Among 13 crystals of space group P4/mmm, a crystal is sought whose maximum zone-centre phonon frequency without LO shift equals 626.49 cm⁻¹ to within 20.00 cm⁻¹. Candidates are calculated one after the other with PBE in VASP. For each candidate, the volume per atom has been obtained in earlier calculations. These values are as follows.

```
candidate  volume per atom (Å³)
Ti2AlGa                   15.98
HfTi3                     18.59
KLaSn2O6                  13.88
Mn2TeSe                   21.87
Zn2NiPd                   13.29
SrCaZr2O6                 14.36
Ca2ZrPbO6                 14.67
Ca2ScNbO6                 13.16
La2LuScO6                 14.32
ZrHfB2                    14.43
TaCrC2                    10.35
BaSrHf2O6                 14.50
NaPb                      29.05
```

In earlier results for crystals of space group P4/mmm, the volume per atom and the maximum zone-centre phonon frequency without LO shift mostly move in opposite directions: a larger volume per atom goes with a lower maximum zone-centre phonon frequency without LO shift. This is used to select candidates.

A first calculation for Ti2AlGa yields 296.50 cm⁻¹.

With the value too low, TaCrC2 is chosen next for its smaller volume per atom of 10.35 Å³. Its result is 640.27 cm⁻¹.

This crystal is the one looked for, and no further candidates need to be examined.